### Screening of crystals of space group R3 for a given transverse speed of sound

The goal is a crystal with a transverse speed of sound of 3.867 km/s, within 0.050 km/s. The candidates are 10 crystals of space group R3. We compute them one after another with PET-OMat-S in UPET 0.3.1.

For guidance, the known mean atomic mass of each candidate appears below.

<table>
<tr><th>candidate</th><th>mean atomic mass (u)</th></tr>
<tr><td>MnRu3Ge4</td><td>81.1</td></tr>
<tr><td>MgCdGePbO6</td><td>51.3</td></tr>
<tr><td>NaLiHfWO6</td><td>48.8</td></tr>
<tr><td>Ti2CoNiO6</td><td>30.9</td></tr>
<tr><td>Fe2SnPbO6</td><td>53.4</td></tr>
<tr><td>Li2HfWO6</td><td>47.2</td></tr>
<tr><td>ScAl3Ga4S12</td><td>39.5</td></tr>
<tr><td>ScAl5N6</td><td>22.0</td></tr>
<tr><td>VZn2BO6</td><td>28.9</td></tr>
<tr><td>LaAl2BiO6</td><td>49.8</td></tr>
</table>

Among crystals of space group R3, those with a higher mean atomic mass mostly have a lower transverse speed of sound, according to earlier results. The search uses this trend.

NaLiHfWO6 is calculated first. The result is 3.378 km/s.

The result is too low. We therefore pick a crystal with a lower mean atomic mass: ScAl3Ga4S12, at 39.5 u. It gives 3.040 km/s.

Contrary to the trend, ScAl3Ga4S12 takes us further from the target. This shows that the mean atomic mass does not decide everything. We continue. Since the value is below the target, we try ScAl5N6, with a lower mean atomic mass of 22.0 u. This gives 5.482 km/s.

A straight line through the last two results puts the target at a mean atomic mass of about 33.6 u. Among the remaining candidates, Ti2CoNiO6 comes nearest, at 30.9 u. It gives 3.875 km/s.

This lies within the tolerance, so this crystal is the one looked for.